My target is a volume per atom of 21.3 Å³ for Si13Ge (R3m), with a tolerance of 0.1 Å³. I vary the biaxial strain in the (0001) plane and calculate each setting with Tersoff in LAMMPS. I have set up calculations at 0, +1.2, +2.4 and +3.6 % only. Settings between these values are not possible.

At 0 % I get 20.2 Å³.
The value so far was too low. Since stretching a crystal usually gives it more volume, I moved to +2.4 %, on the side this points to, and obtained 20.9 Å³.
On a linear estimate through the last two runs, the target lies at about +3.8 %. I used +3.6 %, the nearest available, and obtained 21.3 Å³.
This is within the tolerance, so I stopped the search after three runs.